At what pressure is the density of Co5Ir (Amm2) equal to 11.86 g/cm³, within 0.02 g/cm³? We answer with SevenNet-0 runs in SevenNet 0.13.0. We may compute the crystal at 0, 1.5, 3 and 6 GPa and at no other setting.

The first run, at 3 GPa, gives 11.97 g/cm³.

With the value too high and given that pressure raises the density, the search moves to 1.5 GPa. Result: 11.87 g/cm³. This lies within the tolerance, so the search ends after two runs.